We look for the pressure that gives TiN (rock salt) a Fermi velocity of 7.219 ×10⁵ m/s, to within 0.006 ×10⁵ m/s, using PBE in PySCF 2.15.1. The structures come from an earlier relaxation with PBEsol, a different method from the one used here. The setup allows runs at 0, 1.5, 3 and 4.5 GPa and at no other settings.

We begin with 1.5 GPa, which yields 7.260 ×10⁵ m/s. Too high so far, and the direction is unclear from a single run. We add a run at 4.5 GPa: 7.337 ×10⁵ m/s.

The linear estimate from the last two runs points to −0.1 GPa. We run at 0 GPa, the closest setting we have, and get 7.222 ×10⁵ m/s. That is within the tolerance. The search takes three runs in total.

All runs so far appear here in order:

\begin{tabular}{lr}
\hline
pressure (GPa) & mean Fermi velocity (×10⁵ m/s) \\
\hline
1.5 & 7.260 \\
4.5 & 7.337 \\
0 & 7.222 \\
\hline
\end{tabular}